This section follows a search for the strain along [111] under uniaxial stress that gives CaIn (CsCl type) a transverse strain of -0.12 %, within 0.03 %, the transverse strain being calculated with PBE in VASP. It should be kept in mind that the available settings are restricted to -2, -1, +1 and +2 %, and no calculation can be performed between or beyond them.

A first calculation at +2 % yields -0.26 %. It is known that a crystal that is stretched in one direction usually shrinks across it. With the current value too low, this fixes the side on which the search must continue, and the run with -1 % returned 0.13 %. Taking the last two results as lying on a straight line gives an estimate of about +0.9 % for the target. The closest setting available is +1 %, where the calculation gives -0.13 %. This meets the target -0.12 % within the tolerance, which concludes the search after three runs.